For In4SbAsP2 (Pm), the share of In replaced by Al giving a formation energy of -0.33 eV/atom, within 0.01 eV/atom, was sought. The runs used r2SCAN in VASP. Runs were available for 0, 25, 50, 75 and 100 %, and only for these.

At 100 %, the starting point, the result was -0.53 eV/atom.

The first run used a setting at one end of the range and gave a value that was too low. The search therefore moved to the only side left and tried 75 %, which gave -0.46 eV/atom.

Taking a straight line through the previous two runs, the target lay at about 29 %. 25 % was the nearest setting available and gave -0.34 eV/atom.

Since this met the target within the tolerance, the search was complete after three runs.

The runs described above are listed below in the order in which they were carried out.

| share replaced (%) | formation energy (eV/atom) |
|---|---|
| 100 | -0.53 |
| 75 | -0.46 |
| 25 | -0.34 |